This search concerns SiGeO4 (Ima2) and its minimum direct gap. The target is 3.978 eV, with a tolerance of 0.010 eV. The setting to vary is the pressure, and the runs use PBE in GPAW 26.7.0. Calculations are available only at 0, 1.5, 3 and 6 GPa.

A first calculation at 0 GPa yields 3.903 eV. The first run was made at a setting at one end of the range, and its value was too low, so only settings on one side remain. The next run therefore uses 1.5 GPa, which gives 3.977 eV. This value is close enough to 3.978 eV. The search ends after two runs.